# Finding the biaxial strain in the (001) plane that gives Mo2C (Pbcn) a chosen volume per atom

For Mo2C (Pbcn), which biaxial strain in the (001) plane gives a volume per atom of 12.80 Å³, within 0.02 Å³? We answer this with calculations in Quantum ESPRESSO, using PBE. A run may be requested at 0, +1, +2 and +3 %, but not at any other setting.

At 0 %, the starting point, the result is 12.49 Å³.
So far the result is too low. Given that stretching a crystal usually gives it more volume, the setting on the side indicated is +2 %, and it yields 12.79 Å³.
The value lies inside the tolerance, so the search finishes with two runs.